Among 12 crystals that contain lithium, the one sought has a volume per atom of 14.1 Å³, allowing 0.5 Å³. Its volume per atom is obtained candidate by candidate with SevenNet-0 in SevenNet 0.13.0. The table lists the candidates with their known mean atomic masses.

```
candidate,structure,mean atomic mass (u)
Li6Hf2Se7,C2/c,63.43
Li2AgAuO2,Fmmm,58.45
LiSn2BiO6,R3,54.93
Li2Be2GeS,P4mm,22.77
LiI,rock salt,66.92
LiFe6P4,P-6m2,42.36
Na2Li2I2O,I4/mmm,47.09
Li16Ta2N8O,R-3,22.26
LiTiFeO4,Imm2,24.95
LiAgO,I4/mmm,43.60
NaLiMgGeO4,Cm,23.86
LiGaO2,P3m1,27.17
```

Within crystals that contain lithium, earlier results link a higher mean atomic mass to a larger volume per atom in most cases, which guides the choice of candidates.

A first calculation, for Na2Li2I2O, yields 22.8 Å³.

Too high a value calls for a lower mean atomic mass. The candidate Li16Ta2N8O, with 22.26 u, is calculated next and gives 9.8 Å³.

A straight line through the last two results puts the target at a mean atomic mass of about 30.47 u. Of the remaining candidates, LiGaO2 comes nearest (27.17 u) and gives 11.2 Å³.

On a straight line through the previous two results, the target falls at a mean atomic mass of about 37.34 u. Next is LiFe6P4 (42.36 u), giving 11.1 Å³.

The result for LiFe6P4 moved away from the target, against the rule of thumb, so the mean atomic mass is not all that counts. Since the result falls short of the target, LiAgO follows, its mean atomic mass being higher at 43.60 u. The result is 13.9 Å³.

Here the crystal that was looked for is found, and no further candidates are needed.